**Tuning the volume per atom of Nb2Co2SiGe (P-4m2) by strain along [001] under uniaxial stress**

For Nb2Co2SiGe (P-4m2), the volume per atom should reach 14.75 Å³, give or take 0.02 Å³. The setting varied is the strain along [001] under uniaxial stress, and each run uses r2SCAN in VASP. Runs are available only at the following settings: -2.4, -1.2, 0, +1.2 and +2.4 %.

A first run at 0 % yields 14.89 Å³.

Going to -1.2 % is the natural next step, because the value is too high and stretching a crystal usually gives it more volume. The run at -1.2 % gives 14.80 Å³.

From a straight line through the two latest results, the target should be reached at roughly -1.9 %. At -2.4 %, the nearest setting available, the result is 14.72 Å³.

Here the search runs out of settings. The result for -2.4 % and the result for -1.2 % sit on either side of 14.75 Å³, but neither is within the tolerance. Of the two, -2.4 % comes closest with 14.72 Å³. Joining the two results with a straight line reaches 14.75 Å³ near -2.0 %.